We look for a crystal among 13 crystals that contain chromium whose density is 4.7 g/cm³, to within 0.2 g/cm³. Each candidate is calculated in turn, using PBE in Quantum ESPRESSO. Below, the candidates are listed with their known mean atomic mass.

| candidate | structure | mean atomic mass (u) |
|---|---|---|
| Cr3Se4 | C2/m | 67.41 |
| KCrS2 | R-3m | 38.80 |
| Ti4CrN5 | R-3m | 31.35 |
| ScCrC2 | P6_3/mmc | 30.24 |
| CrFeNi3Pt3 | P-4m2 | 108.64 |
| ZnCr2O4 | spinel | 33.34 |
| TiCrTe2 | P-3m1 | 88.77 |
| VCrO4 | Cmmm | 27.82 |
| HfCrN2 | P4/mmm | 64.62 |
| CuCrO2 | R-3m | 36.88 |
| NbCrC2 | P-6m2 | 42.23 |
| CrWO6 | P4/mmm | 41.48 |
| ZrCrRu2 | P4/mmm | 86.34 |

For crystals that contain chromium, earlier results link the mean atomic mass and the density. Where the mean atomic mass is higher, the density is mostly higher. This guides the selection.

The calculation for NbCrC2 comes first. It yields 7.0 g/cm³.

Too high, so we move to a lower mean atomic mass. The candidate is ScCrC2, at 30.24 u. The calculation yields 4.9 g/cm³.

ScCrC2 gives 4.9 g/cm³, which meets the target. Two runs were made in all.